## A crystal with the wanted Debye temperature among crystals of space group Cm

To find a Debye temperature of 520 K within 10 K among 13 crystals of space group Cm, we calculated the candidates one at a time with PBE in VASP. Earlier calculations have already provided the volume per atom for all candidates. They are:

```
candidate,volume per atom (Å³)
Al3GaSbAs2P,24.41
Zn2Hg3Te4Se,32.45
CsRbNa2H4O4,18.58
Ge2Sn2Te3Se,29.52
Cs2Rb2Se3S3,36.41
Zn2Cd3TeSe4,28.36
ZrTiPb2O6,14.20
ScAl2GaN4,11.90
Si10GeSn,21.79
Al2InAsP2,23.44
In3SbAsP,30.75
SnPb2SeS2,27.50
YAlGaN3,13.08
```

Since earlier results for crystals of space group Cm show a larger volume per atom mostly going with a lower Debye temperature, the search follows that pattern when choosing candidates. First up is Zn2Cd3TeSe4. Its Debye temperature comes out at 201 K. Too low. We move to a smaller volume per atom and try YAlGaN3 (13.08 Å³), which gives 526 K. This crystal is the one we were after, and the search ends.